## Finding the pressure that gives Si3GeC2 (P3m1) a target lattice parameter c

For Si3GeC2 (P3m1), find the pressure that gives a lattice parameter c of 19.1132 Å, within 0.0400 Å. Method PBEsol, program unnamed. Choice of setting is restricted to 0, 5, 10, 15 and 20 GPa.

Beginning at 20 GPa: 18.5970 Å.

The value is too low. Since pressure usually shortens the lattice parameters, the next setting is 15 GPa, which gives 18.7486 Å.

A straight line through the last two results points to about 3.0 GPa. 5 GPa is the nearest setting and gives 19.0857 Å.

That meets the target of 19.1132 Å within tolerance after three runs. Search complete.